For AuSn8Sb (C222), which pressure brings the lattice parameter a to 6.524 Å? We accept a result within 0.010 Å. Calculations are done with r2SCAN, using the unnamed plane-wave code. The setting is limited to a fixed set. It can take 0, 2, 4 and 8 GPa, and nothing in between.

The first run is at 8 GPa. It gives 6.257 Å. The current result is too low. We know that pressure usually shortens the lattice parameters. So we move to 2 GPa. The result there is 6.436 Å. The linear estimate from the last two runs is about -0.9 GPa. We take 0 GPa, the closest available setting. The result is 6.518 Å. This is within the tolerance. The search ends after three runs.